### Setting the volume per atom of MoN (WC type) with the share of Mo replaced by Ta: a worked example

We want the volume per atom of MoN (WC type) to equal 10.392 Å³, within 0.040 Å³. The setting we vary is the share of Mo replaced by Ta. Each run is an r2SCAN calculation in VASP. Only the following settings can be chosen for a run: 0, 33.3, 66.7 and 100 %.

First we try 100 %. We obtain 10.816 Å³.

The first run sat at one end of the range of settings, and its result came out too high. That leaves settings on one side only. The next run, at 33.3 %, gives 10.365 Å³.

This result is within the tolerance. No more runs are needed.

One last step is an interpolation between the runs. By that estimate, exactly 10.392 Å³ lies at about 37.3 %.